I want the biaxial strain in the (010) plane at which the strain normal to the plane of HfTiGe2O8 (C2/m) reaches -1.1 %, within 0.1 %. I calculate it with PBEsol in GPAW 26.7.0. Runs are possible at -2, -1, +1 and +2 % only.

I begin with -2 % and get 1.4 %. The value so far is too high. Since a crystal that is stretched in a plane usually gets thinner across it, I moved to -1 %, which gave 0.7 %. A straight line through the last two runs reaches the target at about +1.6 %. The nearest setting available is +2 %, which gives -1.1 %. That is within the tolerance, so I stop here.